## Searching among crystals that contain zirconium for a target density of states at the Fermi level

Here the question was which of 15 crystals that contain zirconium reaches a density of states at the Fermi level of 1.19 states/eV per atom, to within 0.07 states/eV per atom. The candidates were done one after another with PBE in GPAW.

The table below gives the mean atomic mass of each candidate, which was known in advance.

```json
[
  {"candidate": "Zr3HfN4", "structure": "P4/mmm", "mean atomic mass (u)": 63.52},
  {"candidate": "CaZrSi2", "structure": "Amm2", "mean atomic mass (u)": 46.87},
  {"candidate": "ZrNbC2", "structure": "R-3m", "mean atomic mass (u)": 52.04},
  {"candidate": "ZrSiGe2", "structure": "P3m1", "mean atomic mass (u)": 66.14},
  {"candidate": "ZrN", "structure": "WC type", "mean atomic mass (u)": 52.62},
  {"candidate": "Zr3NbC4", "structure": "Pm-3m", "mean atomic mass (u)": 51.83},
  {"candidate": "ZrSi2", "structure": "Fddd", "mean atomic mass (u)": 49.13},
  {"candidate": "ZrV2", "structure": "cubic Laves", "mean atomic mass (u)": 64.37},
  {"candidate": "ZrTaCu2", "structure": "Pmma", "mean atomic mass (u)": 99.82},
  {"candidate": "ZrC", "structure": "NiAs type", "mean atomic mass (u)": 51.62},
  {"candidate": "ZrTiCu2", "structure": "Pmma", "mean atomic mass (u)": 66.55},
  {"candidate": "CeZr3", "structure": "Cu3Au type", "mean atomic mass (u)": 103.45},
  {"candidate": "ZrSiSnC", "structure": "P3m1", "mean atomic mass (u)": 62.51},
  {"candidate": "ZrNbCu2", "structure": "Pmma", "mean atomic mass (u)": 77.81},
  {"candidate": "Zr2HfCN2", "structure": "I4/mmm", "mean atomic mass (u)": 66.83}
]
```

A helpful pattern from earlier work on crystals that contain zirconium is that those with a higher mean atomic mass mostly have a higher density of states at the Fermi level. We can use that to decide which candidate to try.

For the first run I took Zr3HfN4, and the result is 0.31 states/eV per atom.

The result is below the target. I therefore moved to a crystal with a higher mean atomic mass, namely ZrNbCu2 (77.81 u), which gives 1.19 states/eV per atom.

This is close enough to the target of 1.19 states/eV per atom, so the search ends here, after two runs.